At what strain along a shortest lattice vector under uniaxial stress is the ionisation energy of Sn2SeS3 (single layer) equal to 6.56 eV, within 0.02 eV? We answer with LDA runs in CP2K. The search is restricted to 0, +1.5, +3 and +6 %, since no other settings can be run.

A first run at 0 % yields 6.34 eV. Result of the first run: too low, at the end of the range. Hence the search continues on the one remaining side, with +3 %, which gives 6.57 eV.

The result meets the target 6.56 eV within the tolerance, so no further run is needed. An interpolation between the runs gives about +2.87 % for exactly 6.56 eV.